The aim here is to find the share of In replaced by Sc at which MgAlInO4 (R3m) has a lattice parameter a of 3.268 Å, within 0.002 Å. The calculations use r2SCAN in VASP. Keep in mind that results exist only at 0, 33.3, 66.7 and 100 %.

At 66.7 %, the first result is 3.256 Å.
This is too low. A single run can't tell us which way to move, so the next run is at 100 %, giving 3.243 Å.
The last two points, joined by a straight line, hit the target at about 36 %. At 33.3 %, the nearest setting on offer, the result is 3.269 Å.
That result is within the tolerance, which ends the search.